## Step by step: choosing the pressure for a wanted density of states near the Fermi level in TiMoSnC (Pmm2)

The task: find the pressure at which TiMoSnC (Pmm2) has a density of states near the Fermi level of 1.031 states/eV per atom, give or take 0.005 states/eV per atom. Calculations with LDA, run in CP2K, will answer it. Keep in mind that runs can only be done at the following settings: 0, 1.5, 3 and 6 GPa.

To begin, a run at 0 GPa yields 1.066 states/eV per atom. At this point the search has one direction open: the first run used an end setting and its value was too high. So 3 GPa is next, and it gives 1.028 states/eV per atom. We are now within the tolerance, which ends the search after two runs. An interpolation between the runs suggests that exactly 1.031 states/eV per atom lies at about 2.76 GPa.